## Finding a chosen maximum atomic spin moment among crystals of space group P3m1

Target: a maximum atomic spin moment of 1.109 μB, within 0.100 μB, for one of 12 crystals of space group P3m1. Calculations are done one at a time with PBEsol in SIESTA.

The table below gives the volume per atom of the candidates as found in earlier calculations.

| candidate | volume per atom (Å³) |
|---|---|
| MnCuSe2 | 22.00 |
| Zn5NiO6 | 11.65 |
| MnRhBiAs | 19.18 |
| FeCuSe2 | 21.08 |
| MnCoNi2 | 10.31 |
| MnNiAsBr | 16.79 |
| ZnCoSeO | 15.85 |
| CoCuAu | 13.39 |
| MnCoRu2 | 11.94 |
| VGeSnC | 18.06 |
| InCoCu | 13.97 |
| VMnAsP | 13.70 |

Earlier results for crystals of space group P3m1 show that those with a larger volume per atom mostly have a larger maximum atomic spin moment. This guides the choice.

Starting with VGeSnC, the maximum atomic spin moment comes out at 1.393 μB.

The result is above target. Next comes MnNiAsBr, whose volume per atom is smaller at 16.79 Å³, and it gives 3.463 μB.

The result for MnNiAsBr moved away from the target, against the rule of thumb. So the volume per atom is not all that counts. To bring the value down, MnCoNi2 is chosen (volume per atom 10.31 Å³, smaller). Result: 1.055 μB.

This is the crystal that was looked for, so the search stops here.